Finding the strain along [0001] under uniaxial stress that gives AlCu (R-3m) a chosen maximum zone-centre phonon frequency without LO shift

For AlCu (R-3m), I searched for the strain along [0001] under uniaxial stress that gives a maximum zone-centre phonon frequency without LO shift of 279 cm⁻¹ within 2 cm⁻¹, using calculations with PET-OMat-S in UPET 0.3.1. Only -1.2, 0, +1.2 and +2.4 % could be used as settings in my runs.

At -1.2 %, where I began, the value came out as 308 cm⁻¹. Since I had started at one end of the range and the result was too high, I could only move in one direction. I chose 0 % next, and it gave 294 cm⁻¹.

A straight line through the last two runs reaches the target at about +1.3 %. The nearest setting I could use was +1.2 %, and it gave 280 cm⁻¹. That is close enough to the target of 279 cm⁻¹, and the search ended after three runs.